Of 11 crystals that contain oxygen, the one whose density equals 7.1 g/cm³ to within 0.2 g/cm³ is to be identified. Calculations are done singly, with PBEsol using VASP. The following table gives the known mean atomic mass of each candidate.

\begin{tabular}{lr}
\hline
candidate & mean atomic mass (u) \\
\hline
MgHf2CdO6 (R3) & 58.97 \\
ZrCuWO6 (P4\_2nm) & 48.29 \\
TiNi2SnO6 (R3) & 38.00 \\
Ca2MgSb2H4O10 (P-1) & 26.95 \\
TaSnPb2O6 (Fm-3m) & 81.01 \\
YAlO3 (R32) & 32.78 \\
Ca2ZrTiO6 (Fm-3m) & 31.52 \\
KLa2TaO6 (P2\_1/c) & 59.39 \\
WTeO6 (P2\_1/c) & 50.93 \\
HfZnO3 (R-3c) & 58.37 \\
ScBi3S2O4 (Amm2) & 80.00 \\
\hline
\end{tabular}

In earlier work on crystals that contain oxygen, crystals with a higher mean atomic mass have mostly shown a higher density. The next candidate is chosen with this in mind.

1. The first calculation, for YAlO3, yielded 4.8 g/cm³.
2. Too low. Following the rule of thumb, HfZnO3 was chosen next for its higher mean atomic mass of 58.37 u, and it gave 8.3 g/cm³.
3. The straight line through the two latest results met the target at a mean atomic mass of about 49.60 u, and ZrCuWO6, at 48.29 u, was the nearest candidate left. It gave 7.0 g/cm³.

The result matches the target of 7.1 g/cm³, so this is the crystal that was looked for. The search took three runs.